At which share of Ti replaced by Zr does the lattice parameter b of HfTiN2 (P2/m) reach 3.2205 Å, give or take 0.0050 Å? Calculations with PET-OMat-S in UPET 0.3.1 can answer that. Runs are possible at 0, 33.3, 66.7 and 100 %, and at no other settings.

A first calculation at 66.7 % yields 3.1968 Å.

Since the result falls short and one run says nothing about the direction, we try 33.3 %, which gives 3.1606 Å.

The linear estimate from the last two runs is about 89 %. The nearest setting to that is 100 %, and the run there gives 3.2230 Å.

This meets the target of 3.2205 Å within the tolerance, so no further runs are needed. In all, the search took three runs.

Here is the full list of runs, set out in the order in which they were made.

| share replaced (%) | b (Å) |
|---|---|
| 66.7 | 3.1968 |
| 33.3 | 3.1606 |
| 100 | 3.2230 |